Question: which of 8 crystals of two elements reaches a density of 2.522 g/cm³, to within 0.300 g/cm³? Candidates are run one after another with r2SCAN in VASP. The mean atomic mass is already known for every candidate and is listed below.

| candidate | structure | mean atomic mass (u) |
|---|---|---|
| Si3Sn | R3m | 51 |
| CrN | rock salt | 33 |
| Ag3Sn | I4/mmm | 111 |
| CaSi2 | P4_132 | 32 |
| Ta2B | I4/mcm | 124 |
| InS | Pnnm | 73 |
| Fe3Pd | Cu3Au type | 68 |
| Ta2Cl | C2/m | 132 |

For crystals of two elements, earlier results point to a rule: a higher mean atomic mass usually means a higher density. That guides the choice of candidates.

1. First up is Ta2B. Its density comes out at 15.152 g/cm³.
2. The result is above the target, so the next candidate should have a lower mean atomic mass. CaSi2, with 32 u, comes out at 2.486 g/cm³.

That fits, so the search stops with this crystal.